This memo reports a search for the biaxial strain in the (010) plane at which Nb4AsP3 (C2) has a volume per atom of 16.188 Å³, to within 0.020 Å³. All runs use PBEsol in VASP 6.6.1. Runs are available only at 0, +0.75, +1.5 and +2.25 %.

At 0 %, the starting point, the result is 15.932 Å³.
At this stage the value is too low. Given that stretching a crystal usually gives it more volume, +1.5 % is the setting to try. It returns 16.195 Å³.
Since this is within tolerance, the search ends after two runs.